The question is which of 10 crystals of space group P-6m2 that contain sulfur reaches an elastic constant C44 of 7 GPa to within 1 GPa. Candidates are calculated one after another with SevenNet-l3i5 in SevenNet.

The candidates and their formation energy, as obtained in earlier calculations, are set out below.

| candidate | formation energy (eV/atom) |
|---|---|
| AlGaIn2S6 | −0.592 |
| La2HS2F | −2.347 |
| Ti2S2O | −1.861 |
| La2HSeSF | −2.310 |
| Y4SbAsS3 | −1.505 |
| VTl2CS | 0.196 |
| Y4As2S3 | −1.602 |
| Na4CaCS | −0.025 |
| Mg3CuS4 | −1.006 |
| Y4Sb2S3 | −1.474 |

Among crystals of space group P-6m2 that contain sulfur, earlier calculations indicate that a higher formation energy usually goes with a lower elastic constant C44, and the search is guided accordingly. First to be calculated is La2HSeSF, with 35 GPa. Too high. Moving to a higher formation energy, the search takes Na4CaCS, whose formation energy is −0.025 eV/atom, and obtains 7 GPa. This crystal is therefore the one sought, and no further candidates are examined.